The target was a band gap of 1.394 eV for SiSn3O8 (R-3), within 0.040 eV, reached by varying the biaxial strain in the (10-10) plane. The calculations used PBE in GPAW 26.7.0. Runs were possible only at -3, -1.5, 0, +1.5 and +3 %.

A first calculation at 0 % returned 1.020 eV. Too low, but one point did not fix the direction. A second run at −1.5 % gave 1.212 eV.

The last two results, joined by a straight line, pointed to about −2.9 %. The nearest setting was −3 %, which gave 1.381 eV. This was close enough to 1.394 eV to end the search. In total it took three runs.